The aim here is to find which of 11 point defects in crystals that contain aluminium has a substitution energy of -0.901 eV within 0.200 eV, calculating the substitution energy with PET-OMat-S in UPET for one candidate at a time.

Earlier calculations give the change in volume per atom of every candidate, and these values are collected in the following table.

```
candidate   crystal structure                      defect  change in volume (%)
InAlN2                   P3m1  Sn-doped, cell of 36 atoms                  2.05
ZnAlNO                 Pca2_1   C-doped, cell of 32 atoms                  1.16
AlGa3As2P2                 Cm  Ge-doped, cell of 32 atoms                  0.25
TiNbAl5Cu              P4/mmm  Hf-doped, cell of 32 atoms                  1.20
AlN               zinc blende  Se-doped, cell of 54 atoms                  2.78
AlP               zinc blende   V-doped, cell of 54 atoms                  0.11
Al3NiCu                  P3m1  Ag-doped, cell of 30 atoms                  2.39
Al5Cd2                 I4/mmm  Li-doped, cell of 35 atoms                 -1.49
AlNi2AuSb2                R3m  Sn-doped, cell of 24 atoms                 -0.05
AlGaIn2O6                  R3  Pb-doped, cell of 40 atoms                  6.34
BaHfAl6Ni4             P6/mmm  Pt-doped, cell of 36 atoms                  1.12
```

For point defects in crystals that contain aluminium, previous results indicate that the substitution energy is mostly higher when the change in volume per atom is larger, and the search made use of this.

The first candidate is V-doped AlP, whose substitution energy comes out as 1.708 eV.

The value is too high, which points to a crystal with a smaller change in volume per atom, and Li-doped Al5Cd2, whose change in volume per atom is -1.49 %, yields -0.915 eV.

The value is close enough to -0.901 eV to identify this crystal as the one sought, after two runs.